The target is a density of states near the Fermi level of 0.46 states/eV per atom, with a tolerance of 0.04 states/eV per atom. We compute candidates from 14 films that contain cobalt one after the other, using PBE in VASP. We take the mean nearest-neighbour distance of each candidate from earlier calculations and collect it in the table below.

```json
[
  {"candidate": "Fe3Co2Ni(010)", "crystal structure": "Cmmm", "film": "11.7 Å", "mean nearest-neighbour distance (Å)": 2.43},
  {"candidate": "TiCo(110)", "crystal structure": "–", "film": "8 Å, Ti at the surface", "mean nearest-neighbour distance (Å)": 2.48},
  {"candidate": "Co2Ir(11-20)", "crystal structure": "CdI2 type", "film": "6.6 Å", "mean nearest-neighbour distance (Å)": 2.42},
  {"candidate": "CoNiAs2(001)", "crystal structure": "Pnnm", "film": "12.7 Å", "mean nearest-neighbour distance (Å)": 2.35},
  {"candidate": "CoPtSeO(11-20)", "crystal structure": "R3m", "film": "7.9 Å", "mean nearest-neighbour distance (Å)": 2.03},
  {"candidate": "Co2NiSi6(11-20)", "crystal structure": "P-3m1", "film": "7.6 Å", "mean nearest-neighbour distance (Å)": 2.31},
  {"candidate": "CoNi4Si10(100)", "crystal structure": "C2/m", "film": "11.0 Å", "mean nearest-neighbour distance (Å)": 2.31},
  {"candidate": "CoRh(10-10)", "crystal structure": "NiAs type", "film": "6.9 Å", "mean nearest-neighbour distance (Å)": 2.52},
  {"candidate": "MnCoNiPd(110)", "crystal structure": "Pmm2", "film": "4.3 Å", "mean nearest-neighbour distance (Å)": 2.44},
  {"candidate": "Co2Ru3(111)", "crystal structure": "–", "film": "11 Å, Co at the surface", "mean nearest-neighbour distance (Å)": 2.57},
  {"candidate": "CoAg(11-20)", "crystal structure": "R-3m", "film": "8.1 Å", "mean nearest-neighbour distance (Å)": 2.51},
  {"candidate": "AlCo(110)", "crystal structure": "CsCl type", "film": "18.1 Å", "mean nearest-neighbour distance (Å)": 2.44},
  {"candidate": "TiAlCo2(110)", "crystal structure": "P4/mmm", "film": "8.3 Å", "mean nearest-neighbour distance (Å)": 2.46},
  {"candidate": "YCo2B2(101)", "crystal structure": "I4/mmm", "film": "13.3 Å", "mean nearest-neighbour distance (Å)": 2.14}
]
```

Earlier results indicate that, among films that contain cobalt, the density of states near the Fermi level is mostly higher when the mean nearest-neighbour distance is larger. We let this guide the search. For Fe3Co2Ni(010), the first candidate, we obtain a density of states near the Fermi level of 0.99 states/eV per atom. Since the result is too high, we go to a smaller mean nearest-neighbour distance: YCo2B2(101), at 2.14 Å, gives 0.46 states/eV per atom. The result lies within the tolerance. We take this crystal as the answer and end the search.